This page tracks a search: what strain along [11-20] under uniaxial stress brings the uniaxial stress of NbB2 (P6/mmm) to 7.101 GPa, to within 0.700 GPa? The calculations use PET-MAD-S 1.6 in UPET 0.3.1. The workflow accepts only -2, -1, +1 and +2 % as settings, so the answer has to come from this list.

Our first run uses +1 % and returns 3.519 GPa. So far the result is too low. We know that more stretching needs more tensile stress, so the next run uses +2 % and gives 6.912 GPa. With this result inside the tolerance, the search is complete.